Searching among crystals of space group P-3m1 for a chosen net spin moment per atom

Which of 10 crystals of space group P-3m1 has a net spin moment per atom of 1.10 μB, to within 0.07 μB? To find out, the net spin moment per atom is calculated for one candidate at a time with PBEsol in FLEUR.

Previous calculations supply the density of states near the Fermi level of all the candidates, gathered in the table below.

| candidate | DOS within 0.2 eV of the Fermi level (states/eV per atom) |
|---|---|
| Co2Ir | 0.945 |
| EuMg2Bi2 | 0.639 |
| CrAuTe2 | 0.369 |
| Li2FeO2 | 0.344 |
| Fe3Co2Pt | 1.054 |
| LiTiTe2 | 0.606 |
| LaTiAl2O6 | 0.405 |
| MnZnTe2 | 0.564 |
| Mn3Fe2Pt | 0.829 |
| Ba2TiMoS6 | 0.453 |

For crystals of space group P-3m1, past results indicate that the density of states near the Fermi level and the net spin moment per atom tend to rise together. A higher density of states near the Fermi level therefore points to a larger net spin moment per atom, which informs the next choice.

For Ba2TiMoS6, the first crystal calculated, the net spin moment per atom is 0.02 μB. The result falls short, pointing to a crystal with a higher density of states near the Fermi level. We take Mn3Fe2Pt, at 0.829 states/eV per atom, and obtain 1.83 μB. A straight line through the last two results puts the target at a density of states near the Fermi level of about 0.677 states/eV per atom. The nearest of the remaining candidates is EuMg2Bi2, at 0.639 states/eV per atom, and it gives 1.40 μB. A linear estimate from the two latest results places the target at about 0.506 states/eV per atom in density of states near the Fermi level. MnZnTe2, at 0.564 states/eV per atom, is the closest remaining candidate, giving 1.12 μB. This crystal is the one the search set out to find.